Tuning the shear strain between [1-100] and [11-20] to reach a chosen minimum direct gap in GaN (wurtzite)

Take GaN (wurtzite). We change its shear strain between [1-100] and [11-20] until the minimum direct gap is 2.29 eV, within 0.01 eV. The calculations are LAK, done in VASP. There are runs at 0, +2.25, +4.5 and +6.75 %. Those are the only settings we can use.

The first run is at +2.25 %. It gives 2.45 eV. The result is too high. We need a second point to see the trend. At 0 % we get 2.48 eV. We moved away from the target. Turning around, we run at +6.75 % and get 2.29 eV. This is close enough to 2.29 eV. We are done, after three runs.